# Tuning the in-plane stress of InP (zinc blende) by biaxial strain in the (001) plane

Target: an in-plane stress of 0.863 GPa for InP (zinc blende), within 0.200 GPa. Setting varied: biaxial strain in the (001) plane. Method: PBE in ABINIT 10.8.3. Keep in mind that the calculations are available at -2, -1, +1 and +2 % and at no other settings.

Starting at +2 %, we obtain 1.583 GPa.

The current value is too high, and more stretching needs more tensile stress. This points to -1 % as the next setting. The run gives -0.868 GPa.

From a linear estimate through the last two points, the target should be reached at roughly +1.1 %. Running at the nearest setting, +1 %, gives 0.816 GPa.

That result is close enough to the target, and the search ends.